The biaxial strain in the plane normal to [111] is sought at which Pd (fcc) has a pressure of 5.2 GPa, with a tolerance of 0.5 GPa. Calculations with PBE in the unnamed code decide the question. Only the settings -2.5, -1.67, -1.25, -0.83, -0.42, +0.42, +0.83, +1.25, +1.67, +2.08 and +2.5 % can be computed.

A first calculation at +2.5 % returns −3.9 GPa.

Present result: too low. Relevant relation: stretching a crystal lowers the pressure in it. Next setting: +1.25 %. Result at +1.25 %: −2.1 GPa.

The linear estimate based on the last two runs is −3.82 %. At −2.5 %, the nearest setting available, the result is 5.5 GPa.

The tolerance is met, and no further runs are needed. The search took three runs.